# Finding the biaxial strain in the (001) plane that gives InAlN2 (Cm) a chosen volume per atom

The task was to set the biaxial strain in the (001) plane so that InAlN2 (Cm) had a volume per atom of 12.90 Å³, within 0.02 Å³. Calculations with PBEsol in VASP answered it. The available settings were -0.75, 0, +0.75 and +1.5 %. No others could be used.

A first run at 0 % came out at 12.80 Å³. So far the result was too low. It is known that stretching a crystal usually gives it more volume. That pointed to +0.75 % as the next setting. The run gave 12.91 Å³. That met the tolerance. The search was over after two runs. Interpolating between the runs, exactly 12.90 Å³ would have been reached at about +0.682 %.